The aim is to find, among 9 crystals of space group P4/mmm that contain selenium, one with a lattice parameter a of 3.464 Å, give or take 0.030 Å. Candidates are calculated one by one with TPSS in VASP 6.6.1.

Already known for all candidates is the mean atomic mass, listed below.

```json
[
  {"candidate": "Ga2TeSe", "mean atomic mass (u)": 87},
  {"candidate": "Al2TeSe", "mean atomic mass (u)": 65},
  {"candidate": "Sn2SeS", "mean atomic mass (u)": 87},
  {"candidate": "Ge2SeS", "mean atomic mass (u)": 64},
  {"candidate": "Cd2SeS", "mean atomic mass (u)": 84},
  {"candidate": "Pb2SeS", "mean atomic mass (u)": 131},
  {"candidate": "Pb6TeSe2S3", "mean atomic mass (u)": 135},
  {"candidate": "In2TeSe", "mean atomic mass (u)": 109},
  {"candidate": "SnPbSe2", "mean atomic mass (u)": 121}
]
```

Earlier results for crystals of space group P4/mmm that contain selenium show that those with a higher mean atomic mass mostly have a larger lattice parameter a, which helps guide the choice.

The search opens with Pb2SeS, and the result is 4.311 Å. Too high, so the next pick has a lower mean atomic mass. That is Al2TeSe, at 65 u, and it comes out at 3.449 Å. This crystal fits the target, and the search ends here.